Suppose we need the mean nearest-neighbour distance of NbAs (I4_1md) to be 2.622 Å, to within 0.002 Å. At which biaxial strain in the (001) plane does that happen? Calculations with WC in Quantum ESPRESSO 7.5 can tell us. In this tutorial, the only settings we can run are -2, -1, 0, +1 and +2 %.

Starting at 0 %, the result is 2.611 Å. So far the value is too low. Since stretching a crystal usually moves its atoms apart, the next setting should lie on the side this points to, so we try +1 %. It gives 2.618 Å.

A straight line through the last two runs reaches the target at about +1.6 %. The nearest available setting is +2 %, which gives 2.622 Å. We are now within the tolerance, which ends the search after three runs.